At what strain along [0001] under uniaxial stress does BaTiO3 (R3m) arrive at a minimum direct gap of 4.217 eV, give or take 0.020 eV? The search below answers this with G0W0@LDA calculations in ABINIT 10.8.3. The crystal structures used here had previously been brought to equilibrium with PBEsol. Because runs can only be performed at -1.6, -0.8, 0, +0.8 and +1.6 %, the question comes down to choosing among these settings.

To begin with, a run at +0.8 % gives 4.418 eV. Since the value is too high and the direction is not yet known, a second run is made at +1.6 %. It yields 4.512 eV. A linear estimate from the last two runs points to roughly -0.91 %, so the next run uses the nearest available setting, -0.8 %, and yields 4.225 eV. This settles the question: at -0.8 % the value comes to 4.225 eV, within range of 4.217 eV, and it took three runs to get there.